Here's a search for the pressure at which Zr3HfS8 (P-4m2) has a minimum direct gap of 0.69 eV (tolerance 0.01 eV). All runs are GFN1-xTB, done in tblite 0.8.0. Keep in mind that runs are only possible at 0, 1.5, 3 and 6 GPa, so the answer has to be one of those settings.

The first setting tried is 1.5 GPa, which gives 0.66 eV. The value is below the target, but a single run doesn't show the direction. A second run at 6 GPa gives 0.51 eV. Going by a straight line through the previous two points, the target should be near 0.6 GPa. At 0 GPa, the nearest setting on offer, the result is 0.69 eV. That sits within the tolerance of the target, so no further runs are needed. Total: three runs.

Below is the full list of runs, in the same order as they were carried out.

```json
[
  {"pressure (GPa)": 1.5, "minimum direct gap (eV)": 0.66},
  {"pressure (GPa)": 6, "minimum direct gap (eV)": 0.51},
  {"pressure (GPa)": 0, "minimum direct gap (eV)": 0.69}
]
```